## Which of the crystals with the rock-salt structure meets a target Young's modulus

This search looks for a Young's modulus of 174 GPa, within 2 GPa, among 10 crystals with the rock-salt structure, calculating one candidate at a time with PBEsol in the unnamed code.

The table lists the volume per atom for each candidate, taken from earlier calculations.

```
candidate  volume per atom (Å³)
TiAs                       16.8
MgS                        17.4
LaP                        26.7
YP                         22.0
ScP                        18.1
LaSb                       33.6
ThS                        22.6
YAs                        23.7
GeTe                       25.8
NdS                        22.9
```

For crystals with the rock-salt structure, earlier results show volume per atom and Young's modulus mostly moving in opposite directions. A larger volume per atom therefore points to a lower Young's modulus. For GeTe, the first candidate, the Young's modulus comes out as 110 GPa. This is too low, so the next candidate has a smaller volume per atom: TiAs, at 16.8 Å³. It gives 173 GPa. After two runs, TiAs gives 173 GPa, meeting the target.